# Finding the biaxial strain in the (111) plane that gives NbRh3 (Cu3Au type) a chosen mean nearest-neighbour distance

We look for the biaxial strain in the (111) plane that brings the mean nearest-neighbour distance of NbRh3 (Cu3Au type) to 2.6766 Å within 0.0050 Å, using PBEsol in the unnamed plane-wave code. Runs are possible at -3, -2, -1 and 0 %, and at no other setting.

The first run, at -1 %, gives 2.6920 Å.

We know that stretching a crystal usually moves its atoms apart. With the current value too high, this points to -3 %, which yields 2.6376 Å.

The last two runs, joined by a straight line, reach the target near -1.6 %. The run at -2 %, the nearest setting, returns 2.6648 Å.

We find no setting that satisfies the tolerance. The target 2.6766 Å falls between the results of the adjacent settings -2 % and -1 %. The nearer one is -2 %, at 2.6648 Å, and a straight line through both results crosses the target at about -1.6 %.